**A crystal with a prescribed Young's modulus from among crystals of space group P6/mmm**

Among 11 crystals of space group P6/mmm, I looked for one with a Young's modulus of 259.11 GPa within 20.00 GPa, calculating the Young's modulus with r2SCAN in VASP 6.6.1 for one candidate at a time.

The following table gives the previously calculated formation energy for each candidate.

| candidate | formation energy (eV/atom) |
|---|---|
| VB2 | -0.7699 |
| SrHg2 | -0.5606 |
| MoB2 | -0.2674 |
| ThLaRu6B4 | -0.5016 |
| YB2 | -0.6430 |
| SrIn2 | -0.5450 |
| ScB2 | -0.9008 |
| ZrB2 | -1.0666 |
| AlB2 | -0.0497 |
| LaAg2 | -0.3034 |
| WSe3 | 0.1540 |

The choice of candidates was guided by earlier results for crystals of space group P6/mmm, in which a higher formation energy was mostly accompanied by a lower Young's modulus. The first candidate was YB2, for which I obtained a Young's modulus of 358.93 GPa. With the result too high, I selected ThLaRu6B4, which has a higher formation energy of -0.5016 eV/atom. It yielded 269.95 GPa. This matches the target of 259.11 GPa within the tolerance, so the search ended here after two runs.